# Finding a wanted mean nearest-neighbour distance among crystals of two elements

Aim: among 8 crystals of two elements, find one with a mean nearest-neighbour distance of 2.6933 Å, within 0.0300 Å. Candidates are calculated one by one with MACE-MPA-0 in MACE 0.3.16.

Below, the mean atomic mass of each candidate, known in advance.

| candidate | mean atomic mass (u) |
|---|---|
| MgS (P6_3mc) | 28 |
| Cr3Si (Fm-3m) | 46 |
| InCu5 (P-62m) | 72 |
| PbTe (zinc blende) | 167 |
| CeB6 (Pm-3m) | 29 |
| Li3Hg (Fm-3m) | 55 |
| NbW2 (CdI2 type) | 154 |
| LaMg3 (Fm-3m) | 53 |

Since a higher mean atomic mass has mostly meant a larger mean nearest-neighbour distance for crystals of two elements in earlier results, the next candidate is picked by its mean atomic mass.

The first candidate, InCu5, gives 2.6048 Å. Since the result falls short of the target, the next candidate is chosen with a higher mean atomic mass. This is NbW2, with a mean atomic mass of 154 u, and its calculation yields 2.7100 Å. That matches the target of 2.6933 Å, so this is the crystal sought, found after two runs.